Question: at what biaxial strain in its plane does the film height of InSe (single layer) reach 3.31 Å, within 0.01 Å? I answered this with r2SCAN calculations in VASP 6.6.1. There are no runs outside 0, +1, +2 and +3 %, so intermediate settings cannot be checked.

At 0 % the result is 3.36 Å. Too high at the extreme setting means the remaining settings are all on one side. The next run uses +2 % and returns 3.27 Å. Fitting a line through the last two results puts the target near +1.1 %. I ran the nearest setting, +1 %: 3.31 Å. That is within the tolerance of the target, so the search stops here after three runs.